The question was which of 13 crystals that contain magnesium reaches a volume per atom of 19.990 Å³ within 0.600 Å³, and we answered it by calculating one candidate at a time with SevenNet-0 in SevenNet.

The mean atomic mass, already known for every candidate, is listed below.

```
candidate            mean atomic mass (u)
MgCdSi (I-4m2)                         55
YMg2 (P6_3/mmc)                        46
Mg4ZnNi3O8 (P-6m2)                     29
MgGa2O4 (spinel)                       33
Li4Mg (C2/m)                           10
Mg3CuO4 (P2/m)                         25
Mg3Zr2O7 (Cmc2_1)                      31
Mg2SiO4 (Pnma)                         20
Mg4Zn2CoNiF16 (P-1)                    27
Mg2Ge (P6_3/mmc)                       40
MgTe (wurtzite)                        76
MgRuBiP (R3m)                          91
MgHgS2 (R-3m)                          72
```

Earlier results for crystals that contain magnesium show that those with a higher mean atomic mass mostly have a larger volume per atom, which guides the choice among these candidates.

The first candidate is Mg4Zn2CoNiF16, whose volume per atom comes out as 11.662 Å³.

The result is under the target, so the next choice was MgCdSi, with its higher mean atomic mass of 55 u. It gives 22.596 Å³.

The last two results, taken on a straight line, call for a mean atomic mass near 48 u, and the best match remaining, YMg2 with 46 u, gives 25.989 Å³.

The outcome for YMg2 runs against the rule of thumb, showing that the mean atomic mass does not account for everything. The search continued. Since the result is too high, we chose Mg4ZnNi3O8, whose mean atomic mass is lower at 29 u, and obtained 11.456 Å³.

A straight line through the last two results puts the target at a mean atomic mass of about 39 u. Of the remaining candidates, Mg2Ge (40 u) comes nearest, and it gives 19.684 Å³.

The result falls within the tolerance, so this is the crystal the search was looking for.